Crystals that contain strontium screened by Young's modulus

Calculations with PBEsol in the unnamed plane-wave code are used to find which of 12 crystals that contain strontium has a Young's modulus of 78.41 GPa. Candidates are taken one by one, and a deviation of up to 10.00 GPa is accepted. The table below gives the mean nearest-neighbour distance of every candidate, taken from earlier calculations.

| candidate | structure | mean nearest-neighbour distance (Å) |
|---|---|---|
| Sr3BPO3 | P6_3/mmc | 2.04 |
| Sr2HfSiO6 | Fm-3m | 2.02 |
| SrCaTi2O6 | P4/mmm | 2.09 |
| Sr3Si2P4 | C2/c | 2.51 |
| Ba2SrCaCu4Bi4 | C2/m | 2.91 |
| SrTaNO2 | I4/mcm | 2.14 |
| SrGeO3 | cubic perovskite | 2.06 |
| BaSr2Ti3O9 | P-3m1 | 2.12 |
| Sr3Zr2RuO9 | P-3m1 | 2.17 |
| BaSrBiCl | P4/mmm | 3.30 |
| Sr2Ti2O5 | P4/mmm | 2.11 |
| Sr2TiNbO6 | P4/mmm | 2.12 |

The search relies on a trend seen in earlier results for crystals that contain strontium. Those with a larger mean nearest-neighbour distance mostly have a lower Young's modulus. The first candidate is Sr2TiNbO6. Its Young's modulus comes out as 263.38 GPa. Too high. The search moves to a larger mean nearest-neighbour distance and takes Ba2SrCaCu4Bi4 (2.91 Å). Its result is 72.57 GPa. The result meets the target value 78.41 GPa. This crystal is the one sought, found after two runs.